## Finding the pressure that gives TlS (I4/mcm) the density we want

We now use VASP and PBEsol to find out at what pressure the density of TlS (I4/mcm) comes to 8.6 g/cm³, allowing a tolerance of 0.1 g/cm³. We are limited to a fixed set of settings here, namely 0, 2, 4 and 8 GPa, so no other values can be chosen.

We begin at 8 GPa, which gives 9.3 g/cm³. With the value currently too high, we can use the fact that pressure raises the density. This points us to 2 GPa, which gives 8.2 g/cm³. A linear estimate from the last two runs points to about 4.2 GPa. The nearest setting we can use is 4 GPa, and it gives 8.6 g/cm³. That falls within the tolerance, and the search is complete.